At which biaxial strain in the (001) plane does the density of SrNbO3 (cubic perovskite) come to 5.602 g/cm³, within 0.010 g/cm³? This is answered by r2SCAN calculations carried out in VASP. Runs are restricted to -1, 0, +1 and +2 %, and no other settings can be used.

A first run is made at +1 %, giving 5.682 g/cm³. It is known that stretching a crystal usually lowers its density. With the current value too high, +2 % was therefore chosen next, and 5.602 g/cm³ was obtained. This is within the tolerance, and the search ends.